This search looked for a crystal among 10 crystals of four elements whose minimum direct gap was 0.626 eV to within 0.100 eV. Each candidate was calculated separately with revPBE in VASP. Values of formation energy for each candidate, taken from earlier calculations, were as follows.

```
candidate   structure  formation energy (eV/atom)
YSc2GaN4       I4/mmm                      -1.139
GePb2SeS2        P3m1                      -0.379
Sr2ZrGeO6       Fm-3m                      -2.614
KLaHf2O6         Amm2                      -3.146
KHf2BiO6         Amm2                      -2.552
KScHf2O6         Amm2                      -2.982
Sr2HfPbO6       Fm-3m                      -2.338
Sr2HfGeO6       Fm-3m                      -2.652
Sr3LiTaO6        R-3c                      -2.692
MgNb2Pb3O9      P-3m1                      -1.971
```

Candidates were picked using a trend seen in earlier results for crystals of four elements, where those with a higher formation energy mostly showed a smaller minimum direct gap.

1. The first calculation, for Sr2HfGeO6, gave 4.016 eV.
2. To bring the value down toward the target, GePb2SeS2 was taken next for its higher formation energy of -0.379 eV/atom. The result was 0.668 eV.

This crystal met the tolerance, and the search ended with it. In total, two runs were made.